Task: among 11 crystals of space group I4/mmm that contain antimony, find one with a formation energy of -0.3309 eV/atom ± 0.0700 eV/atom. Candidates are calculated one by one with PBEsol in SIESTA.

For every candidate the mean atomic mass is known beforehand. It is given below.

| candidate | mean atomic mass (u) |
|---|---|
| BaMoSb2 | 119.2 |
| Ca4Sb2O | 60.0 |
| Tl4Bi3Sb | 195.8 |
| Pb4Sb2O | 155.5 |
| BaNbSb2 | 118.4 |
| Sr4Sb2O | 87.1 |
| BaWSb2 | 141.2 |
| BaMnSb2 | 108.9 |
| Zr4Sb4C | 96.0 |
| La2Sb | 133.2 |
| LaScSb | 101.9 |

Earlier results for crystals of space group I4/mmm that contain antimony show that those with a higher mean atomic mass mostly have a higher formation energy. This trend, which holds for crystals of space group I4/mmm that contain antimony, was used to guide the choice.

The first candidate is Sr4Sb2O. Its formation energy comes out as -1.7474 eV/atom. Below target, hence a candidate with a higher mean atomic mass: Pb4Sb2O (mean atomic mass 155.5 u) gives -0.2559 eV/atom. Linear estimate: mean atomic mass about 152.1 u. The closest remaining candidate is BaWSb2, at 141.2 u. Result: -0.2383 eV/atom. Contrary to expectation, BaWSb2 lies further from the target. So the mean atomic mass alone does not decide the outcome, and the search goes on. To bring the value down, BaMoSb2 is calculated (mean atomic mass 119.2 u, lower): -0.3784 eV/atom. The crystal sought is therefore this one. No further candidates were examined.